The question is which of 11 crystals of three elements reaches a formation energy of -2.044 eV/atom within 0.090 eV/atom. Calculations with AM05 in SIESTA 5.4.2 address one candidate at a time. Previously calculated volumes per atom of the candidates are as follows.

| candidate | volume per atom (Å³) |
|---|---|
| Si5GeSn2 (P1) | 23.979 |
| VSn3O8 (Immm) | 11.897 |
| Na6TeC (R-3m) | 27.407 |
| K4HgAs2 (R-3m) | 37.829 |
| SrTlI3 (Cmcm) | 41.776 |
| CaTiO3 (cubic perovskite) | 11.378 |
| HfPdSi (Pnma) | 15.730 |
| GaB3P4 (P-43m) | 13.721 |
| AgHgS (Cmcm) | 24.670 |
| AlCuO2 (R-3m) | 10.006 |
| TaNO (P2_1/c) | 10.579 |

Among crystals of three elements, a larger volume per atom mostly goes with a higher formation energy, according to earlier results. The search uses this.

The first candidate is VSn3O8, with a formation energy of -1.802 eV/atom. A candidate with a smaller volume per atom should bring the value down. The next one is AlCuO2, whose volume per atom is 10.006 Å³, and it gives -2.011 eV/atom. This is the crystal that was sought. The search ends.